The task was to find the biaxial strain in the (010) plane at which the mean nearest-neighbour distance of TaNbP2 (Imm2) reached 2.512 Å, within 0.002 Å. This was determined with PBE calculations in Quantum ESPRESSO. The available runs covered -2.4, -1.2, 0, +1.2 and +2.4 %, and nothing in between or beyond.

Run one was done at 0 % and gave 2.536 Å. Because stretching a crystal usually moves its atoms apart, and because the value so far was too high, the search continued with -2.4 %. This run gave 2.511 Å. This satisfied the target value, 2.512 Å, within the tolerance. The search was stopped after two runs. For reference, interpolating between the runs gave about -2.30 % for exactly 2.512 Å.